## The Young's modulus of crystals of space group P4/mmm that contain zinc and selection of a candidate with the target value

Which of 9 crystals of space group P4/mmm that contain zinc has a Young's modulus of 63.2 GPa, within 4.0 GPa, was determined by calculating the Young's modulus of the candidates one by one with PET-MAD-S 1.6 in UPET. Below, the volume per atom known from earlier calculations is tabulated for each of the candidates.

```
candidate   volume per atom (Å³)
Lu6ZnInC2                  20.86
VZn6Mo                     13.70
BaHfZn2                    23.69
Zr2TiZn                    19.57
ZnAgPt2                    15.21
ZnHgS2                     18.82
Lu6ZnGeC2                  20.21
ZnCd2Br4F2                 27.34
ZnPt                       14.16
```

For crystals of space group P4/mmm that contain zinc, earlier results indicate that the Young's modulus is mostly lower when the volume per atom is larger. This relation was applied in selecting the candidates.

1. The search was started with Lu6ZnGeC2, giving 172.3 GPa.
2. As the value was too high, ZnCd2Br4F2 was taken next because of its larger volume per atom of 27.34 Å³. A value of 29.9 GPa was obtained.
3. This result is too low, so a crystal with a smaller volume per atom was chosen next: BaHfZn2, whose volume per atom is 23.69 Å³. It gave 65.2 GPa.

This crystal is therefore the one that was sought, and the search was ended.